Take CdF2 (fluorite). We change its thickness of a film with (111) faces until the minimum direct gap is 3.39 eV, within 0.01 eV. The calculations are WC, done in GPAW 26.7.0. One point on the geometry. The structures come from an earlier relaxation with r2SCAN. Nothing between the listed points is computed. The available settings are 6.2, 9.3, 12.5 and 15.6 Å.

First try: 12.5 Å. That gives 3.35 eV.
This falls short. One run cannot show the direction, so we check 15.6 Å. It gives 3.33 eV.
The value moved away from the target. We switch direction and run at 6.2 Å. That gives 3.47 eV.
The target lies between the results at 6.2 Å and 12.5 Å. So we try 9.3 Å, which is in between. It gives 3.39 eV.
That is close enough to the target. The search took four runs.

Below is the full list of runs. Each row is one run, in the order it was made.

```
thickness (Å)	minimum direct gap (eV)
12.5	3.35
15.6	3.33
6.2	3.47
9.3	3.39
```